## Which of the crystals that contain manganese has the wanted volume per atom

The aim is to find, among 11 crystals that contain manganese, one whose volume per atom comes to 20.468 Å³, within 0.400 Å³. I ran LDA in VASP 6.6.1 for one candidate at a time. I already had the mean atomic mass of each candidate. The list follows.

| candidate | structure | mean atomic mass (u) |
|---|---|---|
| MnNi2 | CdI2 type | 57.4 |
| MnSe2 | Pa-3 | 71.0 |
| LaMn2BiSb | P3m1 | 115.9 |
| Mn2P2O7 | P2_1/c | 25.8 |
| MnNi | R-3m | 56.8 |
| MnCoAs | P4/nmm | 62.9 |
| Mn9Fe2Pt | P4/mmm | 66.8 |
| Mn3Pd | Pmm2 | 67.8 |
| TaMnAlCo | F-43m | 80.5 |
| MnCrAl2 | Heusler | 40.2 |
| MnZnTe2 | Pnnm | 93.9 |

Among crystals that contain manganese, the earlier calculations mostly pair a higher mean atomic mass with a larger volume per atom. I applied this rule only to crystals that contain manganese when choosing the next candidate.

I calculated Mn3Pd first. The result was 11.113 Å³. Too low. I picked MnZnTe2 next, with a higher mean atomic mass of 93.9 u, and obtained 20.426 Å³. With this result within the tolerance, the search is over after two runs, and this is the crystal I was after.